# On the pressure at which Si5Ge2 (Cm) attains a set lattice parameter c

Target: a lattice parameter c of 9.481 Å for Si5Ge2 (Cm), within 0.005 Å, reached by adjusting the pressure. Each run is a MACE-MPA-0 calculation in MACE. No settings other than 0, 1, 2 and 3 GPa are available for runs.

The search begins at 0 GPa, which gives 9.589 Å. The value so far is too high. Since pressure usually shortens the lattice parameters, 1 GPa was run next. It gave 9.550 Å. A linear estimate from the last two runs puts the target near 2.8 GPa. The closest setting available is 3 GPa, which gives 9.481 Å. This is close enough to the target. The search was completed in three runs.